Search over pressure for a target lattice parameter c of Ni4Ag5Sn3 (P3m1)

The target was a lattice parameter c of 10.90 Å for Ni4Ag5Sn3 (P3m1), with a tolerance of 0.01 Å, and the setting to find was the pressure. All runs used PBEsol in VASP 6.6.1. Only the settings 0, 1.5, 3, 4.5 and 6 GPa were available for runs, so I could not check anything in between.

At 3 GPa, the first result was 10.94 Å. With the result too high, I used the fact that pressure usually shortens the lattice parameters to pick the side of the next step. 4.5 GPa gave 10.90 Å. Since that was close enough to 10.90 Å, no further runs were needed.